## Finding the share of Ga replaced by Al that gives Ga2O3 (R-3c) the right band gap

Calculations with r2SCAN+rVV10 in VASP are used to track down the share of Ga replaced by Al at which the band gap of Ga2O3 (R-3c) comes to 3.642 eV, allowing a margin of 0.200 eV. The crystal structures used here had previously been brought to equilibrium with r2SCAN. Because runs can only be performed at 0, 25, 50, 75 and 100 %, the question comes down to choosing among these settings.

The first run, at 75 %, gives 5.739 eV. The result lies above the target. To find out which way to go, a second run is made at 25 %, and it gives 4.162 eV. On a linear estimate, the target lies at about 9 %. The nearest setting that can be used is 0 %, and it gives 3.515 eV. That is within the tolerance, so the search ends there, after three runs.